### Matching a target formation energy within a set of crystals that contain calcium

We search 10 crystals that contain calcium for a crystal with a formation energy of -0.7706 eV/atom, accepting deviations up to 0.0900 eV/atom. Each candidate is calculated separately with PET-OMAD-S+D3(BJ) in UPET 0.3.1.

To guide the search, we use the mean atomic mass, which is known for each candidate and is shown below.

| candidate | mean atomic mass (u) |
|---|---|
| Sr2Ca2AsPBr2 (I4/mmm) | 65.1 |
| Ca3Ag3Sb2As (P-62m) | 84.7 |
| CaMgAlAgS4 (I-4) | 40.9 |
| Ca3Ag3AsP2 (P-62m) | 64.5 |
| Ca2BrCl3 (P-6m2) | 44.4 |
| Ca3Ag3SbAsP (P-6) | 74.6 |
| CaMgPb2P4 (P222_1) | 75.3 |
| CaAl2S4 (spinel) | 31.8 |
| CaMg2Cl6 (C2/m) | 33.5 |
| CaMgPb2P4 (I-4) | 75.3 |

In earlier results for crystals that contain calcium, those with a higher mean atomic mass have mostly shown a higher formation energy too, and the selection of candidates relies on this.

The calculation for CaAl2S4, the first candidate, yields -1.4195 eV/atom. Because the last result is too low, we move to Ca2BrCl3, whose mean atomic mass of 44.4 u is higher. The calculation yields -2.2813 eV/atom. Contrary to the guiding rule, Ca2BrCl3 moved the result away from the target, indicating that more than the mean atomic mass is involved. We continue with the remaining candidates. To raise the value toward the target, a crystal with a higher mean atomic mass is chosen next: Ca3Ag3Sb2As, at 84.7 u, which gives -0.7651 eV/atom. This crystal thus meets the target within the tolerance, which concludes the search after three runs.